Using MACE-MPA-0 in MACE 0.3.16, I searched for the biaxial strain in the (100) plane that brings the mean nearest-neighbour distance of ZnSiO3 (Imm2) to 1.844 Å, within 0.002 Å. The settings are limited to -2.4, -1.2, 0, +1.2 and +2.4 %, so any run has to use one of them.

The first run, at 0 %, gave 1.859 Å. The value so far is too high. Since stretching a crystal usually moves its atoms apart, I moved to -1.2 %, which gave 1.843 Å. Since this lies within the tolerance, no further runs were needed. The search took two runs in total.